Among 11 sheets that contain selenium, we look for one whose electron affinity equals 4.65 eV within 0.07 eV. VASP calculates the electron affinity at the r2SCAN level for one candidate at a time. The structures are relaxed with r2SCAN+D3(BJ) first and then used as they are.

We already know the band gap of each candidate from earlier calculations, listed here.

```
candidate             form  band gap (eV)
GeSn2Se6          2 layers          0.591
MoSe2         single layer          1.572
PtSeS             2 layers          0.935
BiSbTe2Se         3 layers          0.552
Ga2SeS        single layer          2.702
HfTiSe2S2     single layer          0.193
PtSe2             3 layers          0.384
Bi2Sb4Te3Se6      2 layers          0.813
Mo2TeSe2S         2 layers          1.342
Hf3SeS5           3 layers          1.411
GaSe              3 layers          1.471
```

Earlier results for sheets that contain selenium show that a larger band gap mostly goes with a smaller electron affinity. This guides the choice of the next candidate.

The first candidate is Ga2SeS, with an electron affinity of 3.53 eV.

The result falls short of the target. We move to a smaller band gap and take MoSe2 (1.572 eV), which yields 3.98 eV.

The value undershoots, so we select Bi2Sb4Te3Se6, whose band gap of 0.813 eV is smaller. This gives 4.66 eV.

This crystal meets the target of 4.65 eV, so the search ends after three runs.